### Dependence of the formation energy of In2SbP (Cm) on share of In replaced by Al

Calculations with PET-MAD-S 1.6, performed in UPET, were used to establish at which share of In replaced by Al the formation energy of In2SbP (Cm) came to -0.26 eV/atom within a tolerance of 0.01 eV/atom. Only the settings 0, 25, 50, 75 and 100 % were accessible to the calculations.

At 50 %, the initial calculation yielded -0.33 eV/atom.

The value was below the target. To establish the direction of change, a second run was made at 25 %, and it gave -0.30 eV/atom.

The last step had gone in the right direction but not far enough, so the next run was made further on, at 0 %. It gave -0.27 eV/atom.

This met the target of -0.26 eV/atom within the tolerance, and no further runs were made.